Task: among 16 crystals of three elements, find one with a band gap of 4.52 eV, within 0.20 eV. Each candidate is calculated in turn with r2SCAN0 in VASP. All structures had been relaxed with PBEsol first. That is a different method from the one used here.

Known values of the mean atomic mass for all candidates:

```json
[
  {"candidate": "AgNO3", "structure": "R3m", "mean atomic mass (u)": 34.0},
  {"candidate": "Ga6AsP5", "structure": "Cm", "mean atomic mass (u)": 54.0},
  {"candidate": "SrMg2Bi2", "structure": "P-3m1", "mean atomic mass (u)": 110.8},
  {"candidate": "ZrSiO4", "structure": "P2", "mean atomic mass (u)": 30.6},
  {"candidate": "Sc3GaN4", "structure": "Cmmm", "mean atomic mass (u)": 32.6},
  {"candidate": "Al4Sb3P", "structure": "Amm2", "mean atomic mass (u)": 63.0},
  {"candidate": "LiGaO2", "structure": "Pna2_1", "mean atomic mass (u)": 27.2},
  {"candidate": "SiGeO4", "structure": "I4_1md", "mean atomic mass (u)": 27.5},
  {"candidate": "AgPO3", "structure": "R3m", "mean atomic mass (u)": 37.4},
  {"candidate": "Si3Sb4O12", "structure": "I-43d", "mean atomic mass (u)": 40.2},
  {"candidate": "CsCaF3", "structure": "cubic perovskite", "mean atomic mass (u)": 46.0},
  {"candidate": "TiGeO4", "structure": "P2_1/c", "mean atomic mass (u)": 30.7},
  {"candidate": "Y3TaO7", "structure": "Cmme", "mean atomic mass (u)": 50.9},
  {"candidate": "GaAlAs2", "structure": "P3m1", "mean atomic mass (u)": 61.6},
  {"candidate": "MgCdO2", "structure": "P-4m2", "mean atomic mass (u)": 42.2},
  {"candidate": "ZnCd3Te4", "structure": "P-43m", "mean atomic mass (u)": 114.1}
]
```

Earlier results for crystals of three elements show that a higher mean atomic mass mostly goes with a smaller band gap. We use this to choose.

The first candidate is Ga6AsP5. Its band gap comes out as 3.07 eV.

The value is too low. A lower mean atomic mass should help, so we try AgPO3 (37.4 u). It gives 4.02 eV.

Draw a straight line through the last two results. It meets the target at a mean atomic mass of about 28.7 u. So we try SiGeO4, whose mean atomic mass is 27.5 u. It gives 6.38 eV.

The last two results give a straight line. The target lies at a mean atomic mass of about 35.3 u. Of the candidates left, AgNO3 is closest (34.0 u). It gives 4.41 eV.

So this is the crystal we wanted. It meets 4.52 eV.